**Selection of crystals that contain sulfur by effective electron mass**

Among 11 crystals that contain sulfur, one is sought whose effective electron mass equals 0.700 mₑ, to within 0.020 mₑ. Candidates are calculated one after another with PBE+rVV10L, using VASP 6.6.1. Structural relaxation preceded these calculations and was performed with PBE+D3(BJ). The band gaps of the candidates are known from previous calculations and are given below.

| candidate | band gap (eV) |
|---|---|
| Al2AsPSe4S4 (P-4) | 1.27 |
| YBi2SbS6 (Cm) | 0.96 |
| Al3GaIn4Se4S4 (Pm) | 1.05 |
| AlPSe2S2 (P-4) | 1.61 |
| TiSnS4 (P3m1) | 0.35 |
| As2S3 (C2/m) | 0.83 |
| Sn3Se5S (R3) | 0.44 |
| Al4Se3S (P3m1) | 1.10 |
| Se5S (C2) | 0.66 |
| AlAsSe2S2 (P-4) | 1.14 |
| GaTlS2 (P-6m2) | 0.31 |

The choice of candidates rests on earlier findings for crystals that contain sulfur, according to which their band gaps and effective electron masses mostly increase together.

For Al4Se3S, the first candidate, the effective electron mass is found to be 0.477 mₑ.

The value lies below the target. The next candidate is therefore Al2AsPSe4S4, with a larger band gap of 1.27 eV, and its calculation yields 1.033 mₑ.

A linear estimate from the last two results puts the target near a band gap of 1.17 eV. Of the candidates still available, AlAsSe2S2, at 1.14 eV, is closest, and its calculation yields 0.693 mₑ.

This crystal is therefore the one sought, and the search concludes.